# Locating a crystal with a given shear modulus among crystals that contain barium

The task is to find, among 9 crystals that contain barium, one with a shear modulus of 13.3 GPa within 0.9 GPa. Candidates are calculated one after another using PET-MAD-S 1.6 in UPET. From previous calculations we already know the mean nearest-neighbour distance of each candidate. These values are collected in the following table.

| candidate | structure | mean nearest-neighbour distance (Å) |
|---|---|---|
| Ba2ZnWS6 | Fm-3m | 2.5954 |
| BaLaAg10 | Pmmm | 2.8853 |
| Ba2CaWSe6 | I4/m | 2.7028 |
| BaGaGeF | P4/nmm | 2.6352 |
| Ba3SrSi4N8 | Cm | 1.9825 |
| BaAlPb | P-6m2 | 3.0951 |
| Ba2Ag2CS | P-6m2 | 2.7079 |
| BaCa3Cl4F4 | I4mm | 2.5919 |
| Ba2TaBiO6 | Fm-3m | 2.2299 |

For crystals that contain barium, previous calculations suggest that as the mean nearest-neighbour distance rises, the shear modulus tends to fall. We choose the next candidate on that basis.

1. First, Ba2Ag2CS is calculated, giving a shear modulus of 12.3 GPa.
2. Since the value is too low, we try Ba2CaWSe6, whose mean nearest-neighbour distance is smaller at 2.7028 Å. The result is 12.7 GPa.

That matches the target of 13.3 GPa within the tolerance, and the search is complete after two runs.